**Finding a target maximum zone-centre phonon frequency without LO shift among crystals that contain boron**

The goal is a maximum zone-centre phonon frequency without LO shift of 478 cm⁻¹, within 20 cm⁻¹. The candidates are 12 crystals that contain boron. We calculate them one after the other with PBEsol, using GPAW. Earlier calculations give the mean nearest-neighbour distance of each candidate. The table lists them.

```
candidate  structure  mean nearest-neighbour distance (Å)
AlB2          P6/mmm                                1.949
TaBO4       I4_1/amd                                1.566
ReB2        P6_3/mmc                                1.952
AlB2AsP2       I-4m2                                2.083
NaBS2         P2_1/c                                2.045
BAs         wurtzite                                2.062
InBSb2         P-4m2                                2.456
NbBO4       I4_1/amd                                1.564
NaBBr4          Cmcm                                2.181
InBP2           P3m1                                2.123
CuBTe2         I-42d                                2.341
B6P             R-3m                                1.761
```

For crystals that contain boron, earlier results show that a larger mean nearest-neighbour distance mostly goes with a lower maximum zone-centre phonon frequency without LO shift. We use this to pick the next candidate.

First we calculate NaBS2. Its maximum zone-centre phonon frequency without LO shift is 945 cm⁻¹.

The result is too high, so we go to a larger mean nearest-neighbour distance. The next candidate is InBSb2 (mean nearest-neighbour distance 2.456 Å). We get 490 cm⁻¹.

So this crystal is the one we wanted. We stop.